### The volume per atom of Si4GeC3 (Cm) as a function of strain along [010] under uniaxial stress

Using MACE-MPA-0 in MACE 0.3.16, I searched for the strain along [010] under uniaxial stress that brings the volume per atom of Si4GeC3 (Cm) to 12.802 Å³, within 0.010 Å³. The available settings are -1.5, -0.75, 0, +0.75 and +1.5 %. No runs are possible between or beyond these values.

I started at 0 %, which gave 12.908 Å³. The value so far is too high. Since stretching a crystal usually gives it more volume, I moved to −1.5 %, which gave 12.802 Å³. Since this lies within the tolerance, no further runs were needed. The search took two runs in total.